At which biaxial strain in the (001) plane does the mean nearest-neighbour distance of MgZn4O5 (C2/m) come to 2.1150 Å, within 0.0004 Å? This was determined from r2SCAN calculations in the unnamed code. The available settings are limited to -1.5, -1, -0.5 and 0 %.

The initial run was done at 0 % and yields 2.1162 Å.

The value so far is too high. Since stretching a crystal usually moves its atoms apart, the next run uses −0.5 %, which gives 2.1140 Å. The search ends without a match. The settings −0.5 % and 0 % are neighbours and bracket the target of 2.1150 Å, yet both results lie outside the tolerance. −0.5 % comes closest, giving 2.1140 Å, and linear interpolation places the target at about −0.27 %.